# Picking out one of the crystals of three elements by its minimum direct gap

Among 12 crystals of three elements, we look for one with a minimum direct gap of 4.805 eV, within 0.200 eV. We calculate candidates one by one with PBEsol in GPAW 26.7.0. Before these calculations, we relax the crystal structures with PBE.

The table lists the mean atomic mass of each candidate, which we already know.

| candidate | structure | mean atomic mass (u) |
|---|---|---|
| CsBiO2 | C2/c | 93 |
| BaMg2Bi2 | P-3m1 | 121 |
| ZrHfO4 | Cmmm | 56 |
| CuAgBr2 | P3m1 | 83 |
| ScGaO3 | Cm | 33 |
| TiGeO4 | F-43m | 31 |
| Mg3CdS4 | P3m1 | 39 |
| VGaO4 | Pmc2_1 | 31 |
| Pb3TeS2 | P-3m1 | 136 |
| CaHF | half-Heusler | 20 |
| Zr3Si3N8 | Pm | 34 |
| In2Si2O7 | C2/m | 36 |

Among crystals of three elements, a higher mean atomic mass mostly goes with a smaller minimum direct gap, according to earlier results. This guides our next pick.

1. The first candidate is In2Si2O7. It gives 2.640 eV.
2. Since the value lies below the target, we move to a lower mean atomic mass and take CaHF, at 20 u. It yields 4.928 eV.

So this is the crystal we want. The search takes two runs in total.